## Which of the crystals of three elements has the maximum zone-centre phonon frequency without LO shift we want

Here there are 11 crystals of three elements, and the goal is the one whose maximum zone-centre phonon frequency without LO shift comes to 314 cm⁻¹, within 10 cm⁻¹. Each candidate is calculated separately with PBEsol, using VASP 6.6.1.

The table below gives the mean atomic mass, which we already have for each candidate.

```
candidate          mean atomic mass (u)
ScAuO2 (R-3m)                     68.48
Li2HfF6 (P-31m)                   34.04
Nb2SN (P6_3/mmc)                  57.97
Ca2MgSe3 (P-3m1)                  56.90
Ag3AsS3 (R3c)                     70.67
In5As2P3 (I-4m2)                  81.69
YScN2 (R3m)                       40.47
NbCu2Ir (P4/mmm)                 103.05
Al4CoRh (P4/mmm)                  44.96
Zr2RuB (P6_3/mmc)                 73.58
Mg3CdF8 (Pmmm)                    28.11
```

Earlier results for crystals of three elements show that a higher mean atomic mass mostly goes with a lower maximum zone-centre phonon frequency without LO shift, and we use that to pick the next candidate.

The first candidate is ScAuO2, with a maximum zone-centre phonon frequency without LO shift of 663 cm⁻¹.

The value lies above the target. A crystal with a higher mean atomic mass should help, so NbCu2Ir (103.05 u) is next, giving 241 cm⁻¹.

The value is too low. The next choice is therefore In5As2P3, which has a lower mean atomic mass of 81.69 u, and its result is 317 cm⁻¹.

This is the one we wanted, and the search ends after three runs.